**Search among crystals that contain tin for a given band gap**

Candidates are drawn from 9 crystals that contain tin, and for each in turn the band gap is calculated with WC in GPAW. The aim is a value of 2.50 eV, within 0.10 eV. The crystal structures had previously been relaxed with r2SCAN. The candidates and their known mean atomic masses are listed here.

| candidate | mean atomic mass (u) |
|---|---|
| In4Ag3Sn (P4mm) | 113 |
| YSn3 (Cu3Au type) | 111 |
| Sr2AlInSn2 (P6_3mc) | 92 |
| Ge3SnS8 (C2) | 49 |
| CuAu2Sn3 (R-3c) | 136 |
| SnCO4 (R-3m) | 32 |
| TiSnPb2O6 (Fm-3m) | 68 |
| HfSnPb2O6 (Pmm2) | 81 |
| Ge3SnO8 (C2/m) | 39 |

Within crystals that contain tin, earlier work shows that a smaller band gap is mostly found together with a higher mean atomic mass, and candidates are chosen accordingly. For CuAu2Sn3, the first candidate, the band gap comes out at 0.00 eV. With the result below the target, TiSnPb2O6 follows, having a mean atomic mass of 68 u, which is lower. Its result is 2.53 eV. That result is within the tolerance, and this crystal is therefore the one sought.